## Matching a wanted mean nearest-neighbour distance among crystals of three elements

Which of 9 crystals of three elements has a mean nearest-neighbour distance of 2.52 Å, within 0.02 Å? We calculate the mean nearest-neighbour distance of one candidate at a time with PET-OMat-S in UPET. Below, each candidate appears with its known mean atomic mass.

| candidate | mean atomic mass (u) |
|---|---|
| Y2Fe17C3 (R-3m) | 52.9 |
| TaVFe2 (P4/mmm) | 85.9 |
| Co2NiSe4 (spinel) | 70.3 |
| LiGaO2 (P4/mmm) | 27.2 |
| VNiSi4 (R-3m) | 37.0 |
| Co3Ni2Pd2 (R3m) | 72.4 |
| Si8GeC7 (Pm) | 23.8 |
| MgGaN (P4/nmm) | 36.0 |
| B3PN2 (Imm2) | 15.2 |

Among crystals of three elements, a higher mean atomic mass mostly goes with a larger mean nearest-neighbour distance, according to earlier results. The search uses this to pick its next candidate.

We begin with Y2Fe17C3, which gives 2.06 Å.

That is too low, so we pick a crystal with a higher mean atomic mass: TaVFe2, with 85.9 u. It gives 2.50 Å.

That matches the target of 2.52 Å, and the search ends after two runs.